Among 10 crystals of two elements, I wanted one with an entropy at 298 K of 23.9 J/(K·mol of atoms), to within 0.8 J/(K·mol of atoms). The entropy at 298 K was calculated with PBEsol in VASP for one candidate at a time. Known mean atomic mass of the candidates:

```json
[
  {"candidate": "TaMo", "structure": "CsCl type", "mean atomic mass (u)": 138.45},
  {"candidate": "InN", "structure": "wurtzite", "mean atomic mass (u)": 64.41},
  {"candidate": "Al5W", "structure": "P6_322", "mean atomic mass (u)": 53.12},
  {"candidate": "K2O", "structure": "antifluorite", "mean atomic mass (u)": 31.40},
  {"candidate": "MoGe2", "structure": "I4/mmm", "mean atomic mass (u)": 80.40},
  {"candidate": "BaPt2", "structure": "cubic Laves", "mean atomic mass (u)": 175.83},
  {"candidate": "Li2Se", "structure": "antifluorite", "mean atomic mass (u)": 30.95},
  {"candidate": "CdAu3", "structure": "Cu3Au type", "mean atomic mass (u)": 175.83},
  {"candidate": "LuNi2", "structure": "cubic Laves", "mean atomic mass (u)": 97.45},
  {"candidate": "TaMo2", "structure": "Fmmm", "mean atomic mass (u)": 124.28}
]
```

I chose the next candidate using a trend from earlier results for crystals of two elements: where the mean atomic mass is higher, the entropy at 298 K is mostly higher as well.

I started with TaMo2, which gives 30.5 J/(K·mol of atoms). To bring the value down I chose MoGe2, with a lower mean atomic mass (80.40 u). It gives 29.1 J/(K·mol of atoms). Since the result is above the target, I picked Al5W, with a lower mean atomic mass of 53.12 u. Its result is 23.8 J/(K·mol of atoms). This crystal is the match, and the search is finished after three runs.